Sought here is the biaxial strain in the (001) plane at which SnPbTeSe (P4/mmm) attains a strain normal to the plane of 0.40 %, within 0.04 %, as calculated with PBE in GPAW 26.7.0. For this search, the permitted settings are -3, -1.5, +1.5 and +3 % and no others.

The first run, at +1.5 %, gives -0.22 %.
Because a crystal that is stretched in a plane usually gets thinner across it, a value that is too low calls for a move toward -1.5 %. The run there gives 0.21 %.
Drawing a straight line through the last two results puts the target near -2.8 %, so the next run is at -3 %. It gives 0.40 %.
This lies within the tolerance, and the search ends here.